Locating the pressure at which YNbO4 (P2_1) attains a required band gap

The aim here is to find the pressure for which YNbO4 (P2_1) has a band gap of 2.562 eV, to within 0.008 eV. Calculations were carried out with GPAW at the PBE level. The structures employed here were taken from earlier relaxations performed with PBEsol. Runs are available at 0, 1.5, 3 and 6 GPa and at no other settings.

The first run, at 0 GPa, gives 2.630 eV. Since the first run was made at an extreme setting and the value obtained was too high, the remaining settings all lie on one side. Of these, 3 GPa is the next, and it gives 2.508 eV. The last two values, joined by a straight line, point to about 1.7 GPa. Since 1.5 GPa is the closest available setting, it was used next and gives 2.563 eV. With the target of 2.562 eV now matched within the tolerance, the search ends after three runs.